For MgSiP2 (I-42d), we seek the thickness of a film with (110) faces that brings the mean nearest-neighbour distance to 2.253 Å, allowing a deviation of 0.003 Å. The values come from MACE 0.3.16 calculations with MACE-MPA-0. Calculations are available at 4.1, 8.1, 12.2 and 16.2 Å and at no other settings.

Starting at 8.1 Å gives a value of 2.288 Å.

This is too high. Since a single run does not show in which direction to move, a second run is made at 12.2 Å. It gives 2.302 Å.

Because that step led away from the target, the next run goes to the other side, at 4.1 Å. It gives 2.255 Å.

Since this falls within the tolerance, the search is complete.

For reference, the table below lists every run in the sequence in which it was made.

| thickness (Å) | mean nearest-neighbour distance (Å) |
|---|---|
| 8.1 | 2.288 |
| 12.2 | 2.302 |
| 4.1 | 2.255 |